Selection of crystals that contain aluminium by band gap

Among 12 crystals that contain aluminium, one is sought whose band gap equals 1.63 eV, to within 0.10 eV. Candidates are calculated one after another with AM05, using SIESTA. Prior to these calculations, the structures were relaxed with PBEsol.

For all candidates, the mean atomic mass is available beforehand and appears in the table that follows.

\begin{tabular}{lrr}
\hline
candidate & structure & mean atomic mass (u) \\
\hline
AlNi & CsCl type & 43 \\
BaAlGaO3F2 & P-62c & 40 \\
ScAl3N4 & P-43m & 23 \\
ScAl6GaN8 & F-43m & 24 \\
AlGaAsN & Pmm2 & 46 \\
Al2GaIn3N6 & P31m & 46 \\
AlAg & WC type & 67 \\
MgAl4CoO8 & F-43m & 23 \\
AlGaIn4Sb2As4 & P3m1 & 92 \\
AlGaIn2O6 & P-3m1 & 42 \\
BaAlGaBr2O3 & P-62c & 55 \\
Sc3AlPb & Pm-3m & 74 \\
\hline
\end{tabular}

Earlier results for crystals that contain aluminium show that those with a higher mean atomic mass mostly have a smaller band gap, and this tendency guides the choice of candidates.

1. The first calculation concerns Al2GaIn3N6 and yields a band gap of 0.89 eV.
2. The value lies below the target. The next candidate is therefore BaAlGaO3F2, with a lower mean atomic mass of 40 u, and its calculation yields 4.11 eV.
3. Because this value is above the target, the next calculation concerns AlNi, whose mean atomic mass is higher, at 43 u. It returns 0.00 eV.
4. Since the value falls short of the target, the search turns to a crystal with a lower mean atomic mass, namely AlGaIn2O6 (42 u). The result is 1.66 eV.

The result matches the target of 1.63 eV, so this crystal is the one sought, found after four runs.